Setting the lattice parameter a of Sn2Pb6Te3Se5 (Pm) by varying the share of Te replaced by S

For Sn2Pb6Te3Se5 (Pm), we look for the share of Te replaced by S that brings the lattice parameter a to 8.77 Å, within 0.02 Å. The runs are done with PBEsol in the unnamed code. Runs can only be done at 0, 33.3, 66.7 and 100 %. Nothing in between is available.

The first run, at 66.7 %, gives 8.57 Å.

The value is below the target. To find the direction, a second run is made at 33.3 %, giving 8.71 Å.

The last step went the right way but not far enough, so the next run is at 0 %. It gives 8.77 Å.

With 8.77 Å at 0 %, the target is reached.